The aim here is to find the strain along [0001] under uniaxial stress that gives TiSi6C7 (R3m) a band gap of 0.933 eV, within 0.010 eV. All runs use PBEsol, in VASP 6.6.1. The available runs are limited to -1.5, -0.75, 0, +0.75 and +1.5 %.

The first run, at +0.75 %, gives 0.784 eV.

This lies below the target. To find the direction, a second run is made at 0 %. The result is 0.858 eV.

By a linear estimate from the last two runs, the target lies at about -0.76 %. The next run is at -0.75 %, the closest setting. It gives 0.931 eV.

The result is close enough to the target. The search took three runs.

The following table gives every run in this section, in the order in which it was carried out.

\begin{tabular}{lr}
\hline
strain (\%) & band gap (eV) \\
\hline
0.75 & 0.784 \\
0 & 0.858 \\
-0.75 & 0.931 \\
\hline
\end{tabular}